### Finding the thickness of a film with (100) faces at which Zn2CdSeS2 (I-4m2) reaches the wanted minimum direct gap

At which thickness of a film with (100) faces does the minimum direct gap of Zn2CdSeS2 (I-4m2) come to 1.82 eV, within 0.01 eV? We answer this with PBEsol calculations in GPAW 26.7.0. Calculations can be run at 4, 5.9, 7.9 and 9.9 Å and at no other settings.

At 5.9 Å, the first run gives 1.84 eV.

This is too high, and one run does not show which way to go, so a second run follows at 9.9 Å. It gives 1.71 eV.

With the target between 5.9 Å and 9.9 Å, the next run is at 7.9 Å, which gives 1.82 eV.

The target, 1.82 eV, is met within tolerance. Search complete.

Each run from this report appears below in the sequence in which it was made.

| thickness (Å) | minimum direct gap (eV) |
|---|---|
| 5.9 | 1.84 |
| 9.9 | 1.71 |
| 7.9 | 1.82 |